We go through 9 crystals of space group I4/mmm one at a time, computing the heat capacity at 300 K with PET-OMAD-S in UPET 0.3.1, until one lands within 0.20 J/(K·mol of atoms) of 10.00 J/(K·mol of atoms).

Below, the table gives each candidate with its volume per atom from earlier calculations.

```
candidate	volume per atom (Å³)
LaCo2Si2	15.534
YNi2B2C	10.555
HfH2	8.483
AuPdSn	18.444
NbGa3	15.455
Sc2Al5Rh	16.281
Al3Ru2	13.434
V2In	15.565
YAg2	20.473
```

The choice follows a trend from earlier results: in crystals of space group I4/mmm, the volume per atom and heat capacity at 300 K mostly rise together, so a larger volume per atom points to a higher heat capacity at 300 K.

1. Starting candidate YNi2B2C. Result: 18.93 J/(K·mol of atoms).
2. We need a lower value and turn to HfH2, with a smaller volume per atom of 8.483 Å³. It returns 10.02 J/(K·mol of atoms).

This crystal fits 10.00 J/(K·mol of atoms), so the search closes after two runs.